The question is which strain along [100] under uniaxial stress brings the minimum direct gap of GaCuTe2 (I-42d) to 0.32 eV, within 0.01 eV. Calculations with optB88-vdW in SIESTA 5.4.2 answer it. The geometries are HSE06-relaxed. The set of possible settings is limited to -1.5, 0, +1.5 and +3 %.

The first run, at 0 %, gives 0.35 eV. The result lies above the target. With one point, the trend is unknown. The next run, at +3 %, gives 0.29 eV. A straight line through the last two runs reaches the target near +1.5 %. The nearest available setting is +1.5 %. It gives 0.32 eV. The value falls inside the tolerance. The search took three runs in all.